Using PBEsol in the unnamed code, we calculate the c-axis phonon-limited resistivity at 300 K of 13 crystals of space group P-3m1 one by one until one reaches 22.06 μΩ cm within 2.00 μΩ cm. Earlier calculations have already provided the Drude plasma energy of every candidate:

| candidate | Drude plasma energy (eV) |
|---|---|
| Ag2AuSb | 7.7 |
| InAuPd2 | 5.9 |
| WMo2 | 8.2 |
| TaMoC2 | 5.0 |
| TaNbC2 | 4.7 |
| In3Pd2 | 5.7 |
| Ti2Mo | 4.8 |
| Sc3Sb2S | 3.3 |
| HfNb2CN2 | 7.2 |
| CuAuSn2 | 7.8 |
| Y3Sb2S | 3.3 |
| Al3NiCu2 | 6.6 |
| Zr2HfC3 | 3.3 |

Earlier results show that for crystals of space group P-3m1 the Drude plasma energy and the c-axis phonon-limited resistivity at 300 K mostly move in opposite directions: a higher Drude plasma energy, a lower c-axis phonon-limited resistivity at 300 K. The choice follows this rule.

1. Starting with Y3Sb2S, we obtain a c-axis phonon-limited resistivity at 300 K of 56.69 μΩ cm.
2. Too high. We move to a higher Drude plasma energy and take Al3NiCu2 (6.6 eV), which gives 7.58 μΩ cm.
3. A linear estimate from the last two results places the target near a Drude plasma energy of 5.6 eV. The closest remaining candidate is In3Pd2, at 5.7 eV, which gives 12.43 μΩ cm.
4. The result is below the target, so the next candidate has a lower Drude plasma energy. Ti2Mo, at 4.8 eV, gives 23.99 μΩ cm.

With the target, 22.06 μΩ cm, met, this is the crystal sought. The search ends after four runs.